Searching over the biaxial strain in the (001) plane for a chosen density of Si3Ge5 (Cm)

At what biaxial strain in the (001) plane does Si3Ge5 (Cm) get a density of 4.06 g/cm³, within 0.01 g/cm³? Calculations with PET-OMat-S in UPET 0.3.1 answer that. Settings other than 0, +0.5, +1 and +1.5 % could not be run, so only those values are covered.

First try: +0.5 %, which gives 4.12 g/cm³. So far the result is too high, and stretching a crystal usually lowers its density. That points to +1.5 %, and running it gave 4.06 g/cm³. That matches 4.06 g/cm³ within tolerance, so the search is done.